Which of the crystals of space group P2/m has the desired mean nearest-neighbour distance?

To find a mean nearest-neighbour distance of 2.155 Å, within 0.020 Å, among 10 crystals of space group P2/m, I ran PET-OMAD-S calculations in UPET for one candidate after another.

For guidance, the table gives the known mean atomic mass of every candidate.

<table>
<tr><th>candidate</th><th>mean atomic mass (u)</th></tr>
<tr><td>Ta3Ag</td><td>162.68</td></tr>
<tr><td>ZrHf2In3C6</td><td>72.06</td></tr>
<tr><td>NbVMo2O8</td><td>38.65</td></tr>
<tr><td>ScInSeO2</td><td>54.15</td></tr>
<tr><td>ScTaMo2</td><td>104.45</td></tr>
<tr><td>LuScIn2N4</td><td>63.20</td></tr>
<tr><td>SiGeSn2</td><td>84.53</td></tr>
<tr><td>MgInTe2I</td><td>104.25</td></tr>
<tr><td>BaMg2N2</td><td>42.79</td></tr>
<tr><td>Nb3MoSi8</td><td>49.95</td></tr>
</table>

As a guide, earlier results for crystals of space group P2/m suggest that a higher mean atomic mass usually goes with a larger mean nearest-neighbour distance, and candidates are chosen on that basis.

The first candidate is MgInTe2I, with a calculated mean nearest-neighbour distance of 2.869 Å. The value is too high. Moving to a lower mean atomic mass, the next candidate was NbVMo2O8, with 38.65 u, and it gave 1.952 Å. A linear estimate from the last two points places the target near a mean atomic mass of 53.17 u. The closest remaining candidate is ScInSeO2, at 54.15 u, which yielded 2.168 Å. That matches the target of 2.155 Å, so this crystal is the one looked for.